Among 13 crystals that contain selenium, we looked for a crystal whose density came to 4.641 g/cm³, to within 0.100 g/cm³, running PET-OMat-S in UPET 0.3.1 for one candidate at a time.

The mean atomic mass of every candidate was already known and was listed as follows.

```
candidate            mean atomic mass (u)
Al4HgAs4Se (R3m)                     68.7
IrTeSe (Cm)                         132.9
Cu8Te3SeS4 (Cmm2)                    68.6
MgZn4Te4Se (Imm2)                    87.5
VAl4HgSe8 (F-43m)                    70.8
Nb2ZnSe6 (P4_2/mnm)                  80.6
TaNbV2Se8 (P-1)                      84.0
AlTlSeS (P4/mmm)                     85.6
Na3SbSe3S (R3m)                      57.5
Cd5TeSe2S2 (I-4m2)                   91.2
Ge6Te5Se (Cm)                        96.1
Ga4Si2SeS (I-4)                      55.8
Zn2Cd2SeS3 (Pmm2)                    66.3
```

The choice was guided by earlier results for crystals that contain selenium, where those with a higher mean atomic mass mostly also had a higher density.

Our first calculation was for IrTeSe and gave a density of 9.894 g/cm³. That was too high, so the next crystal had a lower mean atomic mass. It was Zn2Cd2SeS3, with 66.3 u, and it gave 4.612 g/cm³. That matched the target of 4.641 g/cm³, and the search ended after two runs.